Sought: the thickness of a film with (100) faces that brings the mean nearest-neighbour distance of Na3BiO4 (I-42m) to 2.130 Å, within 0.001 Å. Each run uses MACE-MPA-0 in MACE 0.3.16. Only the settings 5.2, 7.9, 10.5 and 13.1 Å are available for calculation, and no values in between can be run.

The search begins at 7.9 Å, with a result of 2.124 Å.

Too low, but the direction is not yet clear from a single run. A second run at 13.1 Å gives 2.133 Å.

With the target between the results at 7.9 Å and 13.1 Å, the run at 10.5 Å follows and gives 2.130 Å.

This is within the tolerance. The search is complete after three runs.